The task is to find, among 12 crystals that contain gallium, a crystal whose maximum zone-centre phonon frequency without LO shift is 1080.8 cm⁻¹ within 20.0 cm⁻¹. Each candidate is calculated in turn with LDA, using SIESTA. From earlier calculations, the volume per atom of each candidate is already known, as listed below.

\begin{tabular}{lr}
\hline
candidate & volume per atom (Å³) \\
\hline
GaInPt (half-Heusler) & 19.210 \\
KGaSO (Pmm2) & 19.672 \\
GaAu2BiO4 (P-3m1) & 14.102 \\
GaAlN2 (P-4m2) & 10.682 \\
GaInSe2 (R3m) & 25.976 \\
GaInTe2 (R3m) & 31.562 \\
GaBN2 (P3m1) & 8.431 \\
Al2GaSb2As (P3m1) & 26.518 \\
NbGa2 (P6/mmm) & 15.390 \\
ScGaN2 (P-4m2) & 12.562 \\
Sc2GaN3 (Immm) & 10.445 \\
ZnGa (P4/mmm) & 15.621 \\
\hline
\end{tabular}

We are guided by earlier results for crystals that contain gallium: within this group, a larger volume per atom mostly goes with a lower maximum zone-centre phonon frequency without LO shift.

We begin with NbGa2, and its maximum zone-centre phonon frequency without LO shift is found to be 225.2 cm⁻¹.

The result is below the target. The next candidate should have a smaller volume per atom, and Sc2GaN3, at 10.445 Å³, gives 611.0 cm⁻¹.

That is too low, so we turn to a crystal with a smaller volume per atom: GaBN2, whose volume per atom is 8.431 Å³. It gives 1078.1 cm⁻¹.

That matches the target of 1080.8 cm⁻¹, so this crystal is the one sought.